We have 9 crystals of space group Pm and want the one whose band gap is 0.6 eV, within 0.1 eV. Each candidate gets its own PBE+rVV10L calculation in VASP, one after another. The starting point is a set of structures relaxed with PBE+D3(BJ), a different method from the one behind these results.

For every candidate the mean atomic mass is already known, and here it is:

```
candidate     mean atomic mass (u)
Bi2Sb2Te3Se3                128.12
SbAs3Te3Se3                  96.62
ReWS4                        83.05
ZnSnO2                       54.02
Bi3SbTe3Se3                 136.84
ReWTe4                      146.74
W2Mo2Te7S                   123.74
MgSnO2                       43.75
ReWSe4                      114.32
```

Among earlier results for crystals of space group Pm, those with a higher mean atomic mass mostly have a smaller band gap, so that is what guides the choice here.

Beginning with W2Mo2Te7S, we get a band gap of 0.0 eV.

We're below the target, so we pick ReWS4, whose mean atomic mass of 83.05 u is lower. That gives 0.0 eV.

The value is too low. The next choice is therefore MgSnO2, which has a lower mean atomic mass of 43.75 u, and its result is 1.9 eV.

The result is too high, so a crystal with a higher mean atomic mass comes next: ZnSnO2, with a mean atomic mass of 54.02 u. It gives 1.0 eV.

If you put the results up on the board next to the rule that guided the search, they say the mean atomic mass of the crystal we are looking for ought to lie between 54.02 u and 83.05 u. When we check the candidates we have not tried yet, though, none of them lands in that range. The nearest result was 1.0 eV, which came from ZnSnO2.